## Ni2Cu3AgSn2 (R3m): finding the pressure that gives a chosen density

For Ni2Cu3AgSn2 (R3m) I wanted the pressure at which the density reaches 9.9 g/cm³, within 0.1 g/cm³. I searched for it with PET-OMat-S calculations in UPET. Runs can be done at 0, 2.5, 5 and 10 GPa and at no other setting.

I started at 0 GPa, which gave 9.2 g/cm³. The current value is too low. Pressure raises the density, so I chose 5 GPa as the next setting. It gave 9.6 g/cm³. A straight line through the last two runs reaches the target at about 8.8 GPa. The nearest setting available is 10 GPa, and it gave 9.9 g/cm³. Since this lies within the tolerance, no further runs were needed. The search took three runs in total.